# How the thickness of a film with (110) faces sets the electron affinity of InAs (zinc blende)

The aim here is to find the thickness of a film with (110) faces at which InAs (zinc blende) has an electron affinity of 4.5 eV, to within 0.1 eV, using PBE in VASP. The calculations are limited to a fixed set of settings, namely 4.4, 8.8, 13.1 and 17.5 Å.

At 8.8 Å, the starting point, the result is 4.1 eV. Since the result is too low and the direction is not yet known, a second run at 13.1 Å is needed. It yields 4.3 eV.

That moved toward the target without reaching it, so the next run goes further, to 17.5 Å, and gives 4.5 eV. Since this lies within the tolerance, no further runs are needed.